**A search of crystals that contain germanium for a specified minimum direct gap**

Among 11 crystals that contain germanium, one is sought whose minimum direct gap equals 4.4 eV within 0.2 eV. The candidates are calculated one after the other with B3LYP in VASP 6.6.1. Before these calculations, the structures were relaxed with r2SCAN.

The mean atomic mass is known for every candidate and is given in the following table.

```
candidate      structure  mean atomic mass (u)
LaTiAlGeO6         F-43m                    38
Sc2HfGeO7             Cm                    41
ZnAu2GeTe2Se2         P1                   118
ScTaSiGeO8         I-4m2                    38
Li2ZnGeTe2Se2         P1                    71
SiGe5N8               Pm                    36
Si2GeO6             C2/c                    25
Sc2Ge2O7            C2/m                    32
GeO2              P6_222                    35
LuGe3H3O6            R3m                    38
GeSnO4              P2/c                    43
```

The choice is guided by earlier results for crystals that contain germanium: where the mean atomic mass is higher, the minimum direct gap mostly takes a smaller value. The search begins with LuGe3H3O6. Its minimum direct gap is calculated to be 3.9 eV. To raise the result, the search moves to a lower mean atomic mass: Sc2Ge2O7, with 32 u, gives 6.6 eV. The result lies above the target. The next choice is therefore SiGe5N8, whose mean atomic mass of 36 u is higher. Its result is 4.5 eV. The result matches the target of 4.4 eV within the tolerance, so this crystal is the one looked for, found after three runs.